There are 8 crystals of space group P-3m1 to choose from. The aim is a band gap of 1.417 eV, within 0.070 eV. Candidates are calculated one after the other with HSEsol in VASP. The structures used here come from an earlier relaxation with PBEsol.

We already know the mean atomic mass of all candidates. It is listed below.

| candidate | mean atomic mass (u) |
|---|---|
| Mn2ZnTe3 | 93 |
| MnCrTe2 | 91 |
| GaIn2Cu3O6 | 49 |
| ScGa3O6 | 35 |
| SrCd2As2 | 92 |
| Rb2PtC2 | 78 |
| CrAgS2 | 56 |
| W2MoO9 | 51 |

For crystals of space group P-3m1, earlier results indicate that the mean atomic mass and the band gap tend to move in opposite directions. This informs which candidate to try. A first calculation, for MnCrTe2, gives a band gap of 0.000 eV. This is too low. The next candidate should have a lower mean atomic mass. We take CrAgS2, with a mean atomic mass of 56 u. It gives 1.397 eV. This crystal meets the requirement, and the search ends.